Adjustment of the mean nearest-neighbour distance of BaTi2PbO6 (Amm2) by pressure

The question addressed here is what pressure gives BaTi2PbO6 (Amm2) a mean nearest-neighbour distance of 2.047 Å, within 0.001 Å. It is answered by a sequence of PET-OMat-S calculations in UPET 0.3.1. Calculations are available only at the following settings: 0, 3, 6 and 9 GPa.

The first run, at 0 GPa, gives 2.027 Å. At the extreme setting used first, the value was too low. This leaves only the settings on one side to be tried. The run at 6 GPa gives 2.042 Å. Linear estimation from the two latest results suggests a setting of about 8.0 GPa. The nearest one available, 9 GPa, returns 2.048 Å. With this result inside the tolerance, the search is complete after three runs.